Screening crystals of space group Aem2 for a target formation energy

Which of 10 crystals of space group Aem2 has a formation energy of -0.19 eV/atom, within 0.03 eV/atom? Calculations with PBE in VASP are run for one candidate at a time.

The candidates and their known mean atomic masses are listed below.

\begin{tabular}{lr}
\hline
candidate & mean atomic mass (u) \\
\hline
In2CdSe4 & 94.0 \\
ScAlGaBN4 & 26.1 \\
La2TeSO2 & 78.2 \\
MgCdHg2Te3S & 119.1 \\
InCuO & 64.8 \\
In2CdTe2Se2 & 107.9 \\
Ta3Te2 & 159.6 \\
AlGaAg2Se4 & 78.5 \\
Mg2ZnHgTe3Se & 97.0 \\
ZnCdSn2Sb4 & 112.8 \\
\hline
\end{tabular}

Earlier work on crystals of space group Aem2 links the mean atomic mass to the formation energy. Where the mean atomic mass is higher, the formation energy is mostly higher as well. This guides the selection.

First, La2TeSO2 is examined. Its formation energy is -2.53 eV/atom. This result is too low. A crystal with a higher mean atomic mass is taken next. This is Ta3Te2, with a mean atomic mass of 159.6 u, and it gives -0.18 eV/atom. This crystal meets the target of -0.19 eV/atom within the tolerance. Two runs were needed in total.